The minimum direct gap of Ba3SrNb2O9 (P-3m1) as a function of shear strain between [1-100] and [11-20], with a search for a target value

Using PBE in VASP, I searched for the shear strain between [1-100] and [11-20] that gives Ba3SrNb2O9 (P-3m1) a minimum direct gap of 3.027 eV, within 0.002 eV. I can give results for 0, +2.25, +4.5 and +6.75 % only, since these are the settings at which runs are possible.

I start at 0 %, which gives 3.034 eV.
At the extreme setting used first, the computed value is too high. The remaining settings lie on a single side, and +4.5 % is taken next. It gives 2.998 eV.
Since the target falls between the runs at 0 % and +4.5 %, I run next at +2.25 % in between and get 3.028 eV.
With this, the search is done. The result is within the tolerance, and it took three runs.